## Finding a target density in crystals that contain sodium

This search covers 11 crystals that contain sodium. The target is a density of 2.6 g/cm³, within 0.2 g/cm³, and each candidate gets its own PBE run in VASP 6.6.1.

Each candidate's mean atomic mass is given here:

| candidate | mean atomic mass (u) |
|---|---|
| NaEuC4 (I4/mmm) | 37 |
| Na4N (Im-3m) | 21 |
| Cs2Na (I4/mmm) | 96 |
| Na4SeS (P4/mmm) | 34 |
| NaYHf2F6 (Fm-3m) | 58 |
| NaBe3 (Fm-3m) | 13 |
| NaH3 (P6_3/mmc) | 7 |
| NaTi3Bi2 (P6/mmm) | 97 |
| NaF (Pmmn) | 21 |
| NaCuH3 (cubic perovskite) | 18 |
| NaWN2 (P4/mmm) | 59 |

We use a trend from earlier results for crystals that contain sodium: where the mean atomic mass is higher, the density is mostly higher.

For NaH3, the first candidate, the density is 1.2 g/cm³. Below target. Na4N has a higher mean atomic mass, 21 u, and gives 1.6 g/cm³. Fitting a straight line to the last two results points to about 56 u in mean atomic mass. Among those left, NaYHf2F6 is nearest with 58 u. Its result is 5.7 g/cm³. A straight line through the last two results puts the target at a mean atomic mass of about 30 u. Of the remaining crystals, Na4SeS comes nearest (34 u). It gives 2.2 g/cm³. The linear estimate is a mean atomic mass of about 37 u. The closest remaining candidate is NaEuC4, at 37 u, which gives 2.4 g/cm³. This crystal is the one we were looking for.